The biaxial strain in the (010) plane at which the density of Mo3SnSe4S4 (Pmm2) reaches 6.075 g/cm³, within 0.009 g/cm³, is sought. It is determined by calculations with PBE+D3(BJ) in VASP. Calculations are available only at the settings -2.25, -1.5, -0.75 and 0 %.

The first run, at 0 %, gives 5.907 g/cm³. Because stretching a crystal usually lowers its density, a value that is too low indicates on which side the search should continue. Accordingly, −1.5 % is tried next, and 6.029 g/cm³ is obtained. The last two runs, joined by a straight line, put the target at roughly −2.07 %. The run is made at −2.25 %, the nearest available setting, and gives 6.081 g/cm³. The result agrees with the target, 6.075 g/cm³, to within the tolerance. The search is therefore stopped.